**The lattice parameter c of GaN (wurtzite) as a function of share of Ga replaced by Al, and where it hits the target**

This search concerns GaN (wurtzite): which share of Ga replaced by Al gives a lattice parameter c of 5.252 Å, within 0.010 Å? Each run is a PBE calculation in Quantum ESPRESSO. We can only run the calculations at 0, 16.7, 50, 83.3 and 100 %.

The first run, at 50 %, gives 5.143 Å. This falls short of the target. A second run at 16.7 % shows how the value responds, giving 5.214 Å.

Right direction, but still short. Going on to 0 % gives 5.248 Å. That result is close enough to the target of 5.252 Å, and we stop after three runs.